## The minimum direct gap across crystals that contain boron and the search for a target value

Among 14 crystals that contain boron, we look for a minimum direct gap of 1.171 eV, within 0.100 eV, and run PBEsol in ABINIT on one candidate at a time. The following table collects the mean nearest-neighbour distance of the candidates, taken from earlier calculations.

\begin{tabular}{lrr}
\hline
candidate & structure & mean nearest-neighbour distance (Å) \\
\hline
GaBSbP & P3m1 & 2.148 \\
GaBAs2 & P-4m2 & 2.207 \\
BP & wurtzite & 1.954 \\
AlBAsN & R3m & 1.790 \\
AlBP2 & P-4m2 & 2.110 \\
GaBP2 & R3m & 2.070 \\
B3SbO6 & C2 & 1.436 \\
InBSbP & R3m & 2.189 \\
Ga2BP3 & P3m1 & 2.157 \\
Al2BP3 & Imm2 & 2.115 \\
In2BP3 & I-4m2 & 2.303 \\
B4Sb2AsP & P3m1 & 2.094 \\
GaBN2 & P-4m2 & 1.704 \\
B3PN2 & I-4m2 & 1.670 \\
\hline
\end{tabular}

Among crystals that contain boron, a larger mean nearest-neighbour distance mostly goes with a smaller minimum direct gap, according to earlier results. The search uses this to pick the next candidate.

We begin with B3SbO6, which gives 4.268 eV.

The result exceeds the target. We therefore pick GaBP2, whose mean nearest-neighbour distance is larger at 2.070 Å, and obtain 1.210 eV.

The search therefore ends with this crystal after two runs.